Target: a minimum direct gap of 3.02 eV within 0.10 eV. Candidates: 10 crystals that contain magnesium. Calculations: LDA, Quantum ESPRESSO, one at a time. Values of volume per atom from earlier calculations are as follows.

```
candidate	structure	volume per atom (Å³)
MgTe	R3m	32.324
MgZrO3	Amm2	13.722
Mg2TiO4	P4_122	10.392
LiMgAs	half-Heusler	18.704
La2MgGeO6	R-3	11.301
CaMgCl4	P4/mmm	21.523
MgSe	zinc blende	25.308
MgGeO3	R-3	9.505
Ca2MgSO6	Fm-3m	9.437
Mg2IBr3	P-6m2	31.108
```

In earlier results for crystals that contain magnesium, the minimum direct gap is mostly smaller where the volume per atom is larger. This is used to select among the candidates. For La2MgGeO6, the first candidate, the minimum direct gap is 4.53 eV. The result exceeds the target. Next: MgSe, whose volume per atom is larger (25.308 Å³). Result: 2.54 eV. A straight line through the last two results puts the target at a volume per atom of about 21.929 Å³. Nearest among those left: CaMgCl4 (21.523 Å³), which gives 3.06 eV. The target is 3.02 eV, and this crystal meets it. Total: three runs.